At which biaxial strain in its plane does the maximum zone-centre phonon frequency without LO shift of PbO (single layer) come to 472.74 cm⁻¹, within 1.00 cm⁻¹? Calculations with AM05, run in SIESTA 5.4.2, are used to settle this. The available settings are -0.5, 0, +0.5 and +1 %, and runs at any other setting are not possible.

The search begins at 0 %, where the calculation gives 469.67 cm⁻¹. The value lies below the target. Since one run alone does not reveal the direction, a second run is made at +1 %, which gives 456.83 cm⁻¹. The previous step went in the wrong direction, so the workflow turns to -0.5 %, on the opposite side, where it obtains 474.82 cm⁻¹. No available setting meets the tolerance. The target of 472.74 cm⁻¹ lies between the results of the neighbouring settings -0.5 % and 0 %, but both miss it by too much. Of the two, -0.5 % comes closest with 474.82 cm⁻¹, and linear interpolation places the target at roughly -0.30 %.